We look for the strain along [100] under uniaxial stress that brings the density of In2AgAu4Sn (Pmm2) to 12.962 g/cm³, to within 0.005 g/cm³, calculating with PBEsol in VASP. Calculations were possible only at -2.25, -1.5, -0.75 and 0 %.

The first run, at -1.5 %, gives 13.028 g/cm³.

The value so far is too high. Since stretching a crystal usually lowers its density, the next setting should lie on the side that corrects this, so we try -0.75 %, which gives 12.992 g/cm³.

A linear estimate from the last two runs puts the target near -0.12 %, so we run at 0 %, the closest setting available, and get 12.962 g/cm³.

Since the result now agrees with the target within the tolerance, no further runs are needed.